## Searching over the strain along [001] under uniaxial stress for a wanted volume per atom of Si3Sn2C3 (Cm)

At which strain along [001] under uniaxial stress does the volume per atom of Si3Sn2C3 (Cm) reach 14.73 Å³? We allow a tolerance of 0.01 Å³ and find the answer with LDA calculations in CP2K. Only the following settings are open to us for calculations: 0, +0.75, +1.5 and +2.25 %. Any answer must come from one of these.

We begin at 0 %. This first run gives 14.68 Å³. The value so far is too low. We know that stretching a crystal usually gives it more volume, so the next setting should lie on the side this points to. We try +1.5 %, which gives 14.76 Å³. If we draw a straight line through the last two results, it meets the target at roughly +0.94 %. We take the closest available setting, +0.75 %, and get 14.73 Å³. This is within the tolerance, so we stop. In total the search needed three runs.